# Tuning the elastic constant C44 of ZnO (zinc blende) through the pressure

We vary the pressure for ZnO (zinc blende). The goal is an elastic constant C44 of 48 GPa, within 1 GPa. The calculations use PBEsol in Quantum ESPRESSO. Only a fixed set of settings is available. These are 0, 5, 10 and 15 GPa.

We start at 0 GPa. The result is 63 GPa.

The first run was made at an extreme setting. Its result was too high. That leaves only the settings on one side. The next choice is 5 GPa, which gives 58 GPa.

Draw a straight line through the last two results. It meets the target near 15.0 GPa. The closest setting we can use is 15 GPa, which gives 45 GPa.

The results at 5 GPa and 15 GPa lie on either side of the target. A run at 10 GPa, between them, gives 52 GPa.

The settings 10 GPa and 15 GPa sit next to each other, and 48 GPa lies between their results. The tolerance is not met by either. The nearest result is 45 GPa, from 15 GPa. A straight line through both results crosses 48 GPa at about 12.9 GPa.

All runs just described are gathered in the table below. Read it from top to bottom to follow the order of the work.

```
pressure (GPa)  C44 (GPa)
0                      63
5                      58
15                     45
10                     52
```